### Screening crystals that contain antimony for a target mean nearest-neighbour distance

Calculations with VASP at the PBEsol level were carried out candidate by candidate to find which of 14 crystals that contain antimony has a mean nearest-neighbour distance of 1.91 Å within 0.03 Å.

The following table lists the mean atomic mass, already known, for each of the candidates.

```
candidate	structure	mean atomic mass (u)
Al7InSb7As	Cm	76.93
AlInSbAs	P-4m2	84.62
ScNbAl2Sb2	Amm2	72.56
Al4GaSb5	Imm2	78.65
Sr2NbSbO6	I4/m	48.59
AlBSb2	P3m1	70.33
NaSnSb	P4/nmm	87.82
LiZn3SbO6	R-3c	38.26
AlIn3B2Sb3P3	P31m	70.94
Ga4Sb3As	Cm	89.89
Ga2BSbAs2	I-4m2	70.31
AlGa2InSb3As	Cm	90.18
GaIn2Sb2P	I-4m2	95.64
AlSbO4	P-42_1m	35.46
```

In earlier results for crystals that contain antimony, crystals with a higher mean atomic mass mostly had a larger mean nearest-neighbour distance as well, which guides the selection here.

The search starts with LiZn3SbO6, which yields a mean nearest-neighbour distance of 1.98 Å. Being too high, this led us to a candidate with a lower mean atomic mass, namely AlSbO4 (35.46 u), for which the calculation gives 1.90 Å. This matches the target of 1.91 Å within the tolerance, so this crystal is the one in question.